Matching a wanted longitudinal speed of sound within a set of crystals of space group Pmm2

To find a crystal with a longitudinal speed of sound of 4.50 km/s, within 0.20 km/s, among 14 crystals of space group Pmm2, we calculate the longitudinal speed of sound of the candidates one by one, with PET-OMat-S in UPET. Earlier calculations give the mean nearest-neighbour distance of each candidate, as listed below.

```
candidate    mean nearest-neighbour distance (Å)
CuPdSnBi                                   2.710
ZrNb2MoO8                                  2.127
GaCu6Bi                                    2.572
LuHfNbAl                                   3.013
Mg2Hg2Te3S                                 2.679
Hg4TeSeS2                                  2.664
AlNi2Sb                                    2.467
NiW                                        2.573
VRe3P4                                     2.401
In3AsP2                                    2.599
Fe3Co4Ni5                                  2.481
In3Ni6CuAu2                                2.527
HfTaNb2N4                                  2.218
Zn3Ag3Sn2                                  2.827
```

Earlier results for crystals of space group Pmm2 show that those with a larger mean nearest-neighbour distance mostly have a lower longitudinal speed of sound, and this guides the choice. First we calculate VRe3P4 and obtain 5.79 km/s. The result exceeds the target. Next comes In3AsP2, with a larger mean nearest-neighbour distance of 2.599 Å, and it gives 4.39 km/s. The search is complete after two runs, since this crystal meets the requirement.